Progress on finding the biaxial strain in the (001) plane that gives HfTi3O8 (Cm) the wanted effective electron mass

We have been determining, by calculation with PBE in CP2K, which biaxial strain in the (001) plane gives HfTi3O8 (Cm) an effective electron mass of 0.849 mₑ to within 0.007 mₑ. We took the crystal structures as relaxed earlier with PBEsol. The calculations could only be carried out at 0, +1.2, +2.4 and +3.6 %, so the answer has to be read from these settings.

The first run, at 0 %, gave 0.712 mₑ. Since the first result was too low and had come from a setting at the edge of the range, every remaining candidate lay on a single side of it. The search moved to +1.2 %, and this run gave 0.714 mₑ. That step was in the right direction but fell short, and going on to +2.4 % gave 0.759 mₑ. Because the last step was too short, we took the next one further in the same direction, to +3.6 %, and obtained 0.849 mₑ. The run at +3.6 % gave 0.849 mₑ, which satisfies the target of 0.849 mₑ. In total the search took four runs.